Calculations with r2SCAN in VASP 6.6.1 show at which biaxial strain in the (001) plane the mean nearest-neighbour distance of GeSn (Pmna) comes to 2.5648 Å, within 0.0006 Å. Only the settings -0.5, 0, +0.5 and +1 % are available for runs.

We start at 0 %. The result is 2.5690 Å.

The current result is too high. Because stretching a crystal usually moves its atoms apart, the search turned to −0.5 %, which gave 2.5650 Å. This is close enough to the target of 2.5648 Å. The search stops here.